The target is a longitudinal speed of sound of 3.3 km/s with a tolerance of 0.1 km/s, among 17 crystals of four elements. Calculations use BEEF-vdW in VASP, one candidate at a time. The mean atomic mass of each candidate is known in advance and given below.

\begin{tabular}{lrr}
\hline
candidate & structure & mean atomic mass (u) \\
\hline
BaYSe2F & P4/mmm & 80.6 \\
Al4Co2AgRu & I4/mmm & 54.3 \\
BaBiAsO6 & P312 & 57.5 \\
InCuSeS & Pmm2 & 72.3 \\
MgSn3C4N8 & R-3m & 33.8 \\
GaBAsP & R3m & 46.6 \\
Mg2AlAgSe4 & I-42m & 62.4 \\
MgSnPbS3 & P3m1 & 74.4 \\
Ca6SiGeO2 & Fm-3m & 37.3 \\
MgSnPbTe3 & P3m1 & 122.2 \\
NbAlPb2O6 & Fm-3m & 63.0 \\
Ti4PdPt3Ge4 & P-43m & 97.8 \\
Ca2NbAlO6 & Fm-3m & 29.6 \\
AlGaIn2Sb4 & P-4m2 & 101.7 \\
Ti4Pd3PtGe4 & P-43m & 83.0 \\
Ca6SiGeO2 & P4/mmm & 37.3 \\
Al2CuAgTe4 & I-4 & 92.0 \\
\hline
\end{tabular}

Earlier results for crystals of four elements show that those with a higher mean atomic mass mostly have a lower longitudinal speed of sound. This guides the choice. For InCuSeS, the first candidate, the calculated longitudinal speed of sound is 4.1 km/s. The last result is above the target, so Al2CuAgTe4 follows, whose mean atomic mass of 92.0 u is higher. It yields 3.7 km/s. Drawing a straight line through the last two points gives a mean atomic mass of about 111.7 u for the target. AlGaIn2Sb4, with 101.7 u, is the nearest remaining candidate and gives 3.7 km/s. The result lies above the target. A crystal with a higher mean atomic mass comes next, MgSnPbTe3 (122.2 u), and gives 3.3 km/s. This is the crystal the search was looking for. It took four runs.